Screening crystals of space group R32 that contain oxygen by transverse speed of sound

The question was which of 10 crystals of space group R32 that contain oxygen reaches a transverse speed of sound of 4.73 km/s within 0.10 km/s, and we answered it by calculating one candidate at a time with SevenNet-l3i5 in SevenNet.

The table gives the known mean atomic mass of every candidate.

<table>
<tr><th>candidate</th><th>mean atomic mass (u)</th></tr>
<tr><td>ScInO3</td><td>41.55</td></tr>
<tr><td>ScGaO3</td><td>32.54</td></tr>
<tr><td>RbZn2BO3F2</td><td>34.78</td></tr>
<tr><td>ScAlO3</td><td>23.99</td></tr>
<tr><td>LiTa2AgO6</td><td>57.27</td></tr>
<tr><td>Al2PbB2O7</td><td>32.90</td></tr>
<tr><td>HgGeO3</td><td>64.24</td></tr>
<tr><td>Sc3AlO6</td><td>25.78</td></tr>
<tr><td>YAlO3</td><td>32.78</td></tr>
<tr><td>ScAl2GaO6</td><td>26.46</td></tr>
</table>

Earlier results for crystals of space group R32 that contain oxygen show that those with a higher mean atomic mass mostly have a lower transverse speed of sound, which guides the choice among these candidates.

1. For YAlO3, the first candidate, the transverse speed of sound is 3.90 km/s.
2. This is too low, so we turned to a crystal with a lower mean atomic mass: ScAlO3, whose mean atomic mass is 23.99 u, gives 4.99 km/s.
3. The last two results, taken on a straight line, call for a mean atomic mass near 26.09 u, and the best match remaining, Sc3AlO6 with 25.78 u, gives 4.65 km/s.

With this the target of 4.73 km/s is met within the tolerance, and this crystal is the answer.